### Adjusting the density of AlInCu2O4 (P-3m1) by biaxial strain in the (10-10) plane

At which biaxial strain in the (10-10) plane does AlInCu2O4 (P-3m1) attain a density of 5.995 g/cm³, within a tolerance of 0.010 g/cm³? Calculations with PBEsol in Quantum ESPRESSO are used to answer this. Calculations are available only at the following settings: -1.5, 0, +1.5 and +3 %.

A first calculation is carried out at 0 %. It gives 5.903 g/cm³. At this stage the result is too low. It is known that stretching a crystal usually lowers its density. The search therefore moves to -1.5 %, where the calculated value is 5.997 g/cm³. As this lies within the tolerance, the search terminates here.